The question is which biaxial strain in the (001) plane brings the density of La2Al2GaAs (Imm2) to 5.354 g/cm³, within 0.009 g/cm³. Calculations with PBE in CP2K 2026.2 answer it. The set of possible settings is limited to 0, +0.8, +1.6 and +2.4 %.

Starting at 0 % yields 5.477 g/cm³. So far the result is too high. Since stretching a crystal usually lowers its density, the next setting is +0.8 %. It gave 5.417 g/cm³. A straight line through the last two results points to roughly +1.64 %. The next run uses +1.6 %, the nearest setting. It yields 5.358 g/cm³. This is within the tolerance. The search ends.